Which of these 8 crystals that contain niobium has a density of states near the Fermi level of 1.36 states/eV per atom, within 0.03 states/eV per atom? We calculate the density of states near the Fermi level with r2SCAN in VASP, one candidate at a time. The following table gives the volume per atom for each candidate, as obtained in earlier calculations.

| candidate | volume per atom (Å³) |
|---|---|
| NbIr3 (Cu3Au type) | 14.9 |
| TaNb (Cmmm) | 18.1 |
| Ta2Nb (CdI2 type) | 18.7 |
| NbVN2 (P3m1) | 12.0 |
| Ta3NbRu4 (Pmmm) | 15.9 |
| NbS (rock salt) | 16.0 |
| TaNbMo3 (R3m) | 16.5 |
| Nb2Ru3MoSi3 (Amm2) | 14.5 |

For crystals that contain niobium, earlier results give a useful rule: the volume per atom and the density of states near the Fermi level mostly rise together, so a larger volume per atom points to a higher density of states near the Fermi level. We let this guide the search.

For Nb2Ru3MoSi3, our first candidate, the calculation gives 0.65 states/eV per atom.

Since we are below the target, we move to a larger volume per atom. The candidate is TaNb (18.1 Å³), and it gives 1.34 states/eV per atom.

So this crystal fits the target within the tolerance, and we stop here.